Screening of crystals of 5 elements for a given band gap

The goal is a crystal with a band gap of 1.817 eV, within 0.070 eV. The candidates are 11 crystals of 5 elements. We compute them one after another with optPBE-vdW in VASP. Each candidate is listed with its known mean atomic mass.

```
candidate             mean atomic mass (u)
H2C6S2I2O (P-1)                         31
CuAgHgSiSe4 (I-4)                       89
MgCuAgSiSe4 (I-4)                       67
H3C8NOF2 (P2_1/c)                       11
ZnCuAgSiSe4 (I-4)                       73
ZnAgAuGeTe4 (P2)                       119
Cs4Ca4SbAs2P (I4mm)                     83
Ag2C2SN2O (Pm)                          39
Au2C2SN2O (Pm)                          62
Zn4AlGaAg2Se8 (Amm2)                    75
ZnAgAuGeTe4 (I-4)                      119
```

The choice of candidates follows a trend in earlier results for crystals of 5 elements. There, a higher mean atomic mass mostly comes with a smaller band gap. ZnAgAuGeTe4 (I-4) is calculated first. The result is 0.000 eV. The value lies below the target, so we move to a lower mean atomic mass. Ag2C2SN2O has 39 u and gives 2.044 eV. The result is too high. We therefore pick a crystal with a higher mean atomic mass: Au2C2SN2O, at 62 u. It gives 1.782 eV. It matches 1.817 eV within the tolerance. The search ends after three runs.